Exercise: at which biaxial strain in the (001) plane does the in-plane stress of Cr3Ge (Pm-3n) reach −7.42 GPa, within 1.00 GPa? Calculations with PBE in GPAW answer this. The search is restricted to -2, -1, +1 and +2 %, since no other settings can be run.

Run 1, at −1 %, gives −5.08 GPa.
So far the result is too high, and more stretching needs more tensile stress. This points to −2 %, which gives −10.65 GPa.
The target −7.42 GPa falls between the results for the adjacent settings −2 % and −1 %, and neither lies within the tolerance. The closest result is −5.08 GPa, for −1 %. A linear estimate gives about −1.4 %.